Of 9 crystals that contain chlorine, which reaches an effective electron mass of 0.5 mₑ, within 0.1 mₑ? Calculations with revTPSS in VASP answer this, one candidate at a time. The structures used here were relaxed with r2SCAN in advance. Earlier calculations provide the band gap listed below for each candidate.

```
candidate	band gap (eV)
RbAuCl3 (C2/m)	0.831
CsSnICl2 (P4/mmm)	0.479
In4Br3Cl (Cm)	1.071
InCl3 (R-3c)	2.350
CsSnI2Cl (P4/mmm)	0.444
In4BrCl3 (Cm)	1.134
Rb2Au2I3Cl3 (P1)	0.388
KLiSn4Cl10 (I422)	2.946
Ca2Br3Cl (Pm)	4.873
```

For crystals that contain chlorine, earlier results link a larger band gap to a larger effective electron mass in most cases. The choice follows this rule. The search starts with Ca2Br3Cl, which gives 0.8 mₑ. The value lies above the target, so KLiSn4Cl10 is chosen for its smaller band gap, 2.946 eV. It yields 0.6 mₑ. This meets the target within the tolerance, so the search ends here with this crystal.